The question is at which strain along [010] under uniaxial stress the volume per atom of In4Au (C2/m) reaches 24.015 Å³, within 0.010 Å³. I answered it with PBEsol calculations in VASP. The runs are limited to -1.6, -0.8, 0, +0.8 and +1.6 %.

At 0 %, the first result is 24.096 Å³.

Right now the value is too high. Since stretching a crystal usually gives it more volume, I moved to -0.8 %. The value there is 24.009 Å³.

This is close enough to 24.015 Å³. The search ends after two runs.

An interpolation between the runs places exactly 24.015 Å³ near -0.745 %.